At what strain along a shortest lattice vector under uniaxial stress is the electron affinity of PdPtSe2S2 (single layer) 3.962 eV, to within 0.008 eV? We find out with HSE06@PBE calculations in GPAW 26.7.0. A prior relaxation with PBEsol supplies the structures used here. Runs are possible only at 0, +0.75, +1.5 and +2.25 %.

A run at 0 % opens the search with 3.874 eV. The first run uses the setting at one end of the range and gives a value that is too low. Only settings on one side remain, so +0.75 % comes next. It gives 3.885 eV.

The last step went the right way but not far enough, so the next run goes on to +2.25 %. It gives 4.032 eV. A linear estimate places the target at about +1.54 %. Since +1.5 % is the nearest available setting, the next run uses it and gives 3.958 eV. The result is close enough to the target of 3.962 eV. The search stops here.